The aim was to find the pressure at which SiGeO4 (P2_1) attained a lattice parameter a of 4.965 Å within 0.030 Å. Calculations were performed with PBEsol in Quantum ESPRESSO 7.5. Only the settings 0, 2, 4 and 8 GPa were available for the calculations.

At 2 GPa, the initial run resulted in 4.785 Å. The next step followed from the fact that pressure usually shortens the lattice parameters. Given that the value so far was too low, 0 GPa was evaluated and produced 4.975 Å. This met the target of 4.965 Å within the tolerance, completing the search after two runs. Interpolated between the runs, the value of 4.965 Å corresponded to a setting of about 0.11 GPa.